The goal is the pressure at which Ru (hcp) has a volume per atom of 12.97 Å³, to within 0.02 Å³. Runs use PBEsol in ABINIT. Runs are restricted to 0, 2.5, 5, 7.5 and 10 GPa, and no other settings can be requested.

The search begins at 0 GPa, with a result of 13.34 Å³. Pressure lowers the volume per atom. With the value so far too high, the search continues at 5 GPa, which yields 13.15 Å³. From a linear estimate the target lies at about 9.7 GPa. Running at the nearest setting, 10 GPa, yields 12.98 Å³. With this result inside the tolerance, the search is complete.

The table below lists all runs described above, in the order in which they were made.

| pressure (GPa) | volume per atom (Å³) |
|---|---|
| 0 | 13.34 |
| 5 | 13.15 |
| 10 | 12.98 |